# Pressure as a control parameter for the lattice parameter c of CaClF (P4/nmm)

This section describes a search for the pressure that brings the lattice parameter c of CaClF (P4/nmm) to 6.646 Å, with a tolerance of 0.020 Å. All runs use PBE in GPAW 26.7.0. Runs are possible at the following settings only: 0, 2, 4 and 6 GPa.

Starting at 2 GPa, the first result is 6.788 Å. Because pressure usually shortens the lattice parameters and the current value is too high, 6 GPa is chosen for the next run. It yields 6.633 Å. This is within the tolerance around the target of 6.646 Å, and the search is ended after two runs. The setting at which exactly 6.646 Å would be reached is estimated at about 5.66 GPa by interpolating between the runs.